Calculations with AM05 in VASP were used to find the biaxial strain in the (0001) plane at which the strain normal to the plane of Li3N (P6/mmm) came to -0.10 %, to within 0.02 %. Runs were available for -2, -1, +1 and +2 %, and only for these.

The run at +2 % came first and yielded -0.19 %. It is known that a crystal that is stretched in a plane usually gets thinner across it. With the value too low, +1 % was chosen next and gave -0.10 %. This was within the tolerance, and the search ended after two runs.